**Finding a crystal with a chosen Young's modulus among elemental crystals**

Problem: among 11 elemental crystals, find one with a Young's modulus within 10 GPa of 58 GPa. Method: TPSS, in VASP 6.6.1, calculating one candidate after another.

Earlier calculations give the mean nearest-neighbour distance of each candidate, listed in the table below.

```
candidate,structure,mean nearest-neighbour distance (Å)
Sb,Pm-3m,3.09
Ti,fcc,2.89
Ta,bcc,2.85
Rh,fcc,2.69
Bi,Pm-3m,3.25
W,bcc,2.75
Pd,fcc,2.76
Al,fcc,2.84
Au,fcc,2.91
Ge,Pm-3m,2.64
Ir,fcc,2.73
```

We can be guided by a trend seen before in elemental crystals: those with a larger mean nearest-neighbour distance mostly have a lower Young's modulus. Our first choice is Ta, which gives 206 GPa. Since the value is too high, we look for a larger mean nearest-neighbour distance. Au, at 2.91 Å, gives 77 GPa. We are above the target, so we move to Sb, with a larger mean nearest-neighbour distance of 3.09 Å. Its result is 59 GPa. This crystal meets the requirement, and we stop here after three runs.